Target Debye temperature within crystals of four elements

Calculations with SevenNet-l3i5+D3(BJ) in SevenNet, one candidate at a time, look for a Debye temperature of 219.47 K within 20.00 K among 12 crystals of four elements. From previous calculations, the candidates have the following mean nearest-neighbour distances:

```
candidate           mean nearest-neighbour distance (Å)
RbHf2AlO6 (P4/mmm)                               2.0271
LaTaPb2O6 (R-3)                                  2.1634
LiCd5O3F5 (R3m)                                  2.1547
Cd4SiSnO8 (P2/m)                                 2.0495
Cd3Hg3Se5S (P3m1)                                2.6389
Zr2SiGeO8 (I-4m2)                                1.7714
Mg2GeSnO6 (Cc)                                   1.8787
ZnInTlO4 (R3m)                                   2.0989
Y6TaNbO14 (C2/m)                                 2.1037
Hg3Sb2S2Cl8 (C2/m)                               2.5207
In2Cu2Se3S (C2)                                  2.3802
Zn2GePbP4 (I-4)                                  2.3781
```

Earlier results for crystals of four elements show that a larger mean nearest-neighbour distance mostly goes with a lower Debye temperature. This guides the choice of candidates.

Mg2GeSnO6 first. Its Debye temperature comes out as 414.18 K.

The value is above the target, so the next candidate has a larger mean nearest-neighbour distance. This is LaTaPb2O6 (2.1634 Å), which gives 265.42 K.

The result is too high, which points to a larger mean nearest-neighbour distance. The next candidate is therefore Zn2GePbP4, with a mean nearest-neighbour distance of 2.3781 Å, and it gives 256.03 K.

Above the target, so a larger mean nearest-neighbour distance is tried next. In2Cu2Se3S, at 2.3802 Å, gives 209.70 K.

This crystal is the one looked for, and the search ends here.